Aim of this experiment: find the pressure that brings the lattice parameter b of Ti4IrW3Si8 (Pm) to 3.7679 Å (tolerance 0.0040 Å). Method: PET-OMAD-S, as implemented in UPET 0.3.1. Each run must use one of the settings 0, 4, 8 and 12 GPa. Other settings are not available.

At 0 GPa, the first calculation gives 3.8384 Å. Known from physics: pressure usually shortens the lattice parameters. With the current value too high, the search moves to 8 GPa and obtains 3.7873 Å. From a linear estimate through the two most recent runs, the target should lie at about 11.0 GPa. The next run is at 12 GPa, the nearest available setting, and gives 3.7658 Å. This lies within the tolerance around the target of 3.7679 Å, so the search ends after three runs.

The table that follows records each run in turn, in the order of execution.

| pressure (GPa) | b (Å) |
|---|---|
| 0 | 3.8384 |
| 8 | 3.7873 |
| 12 | 3.7658 |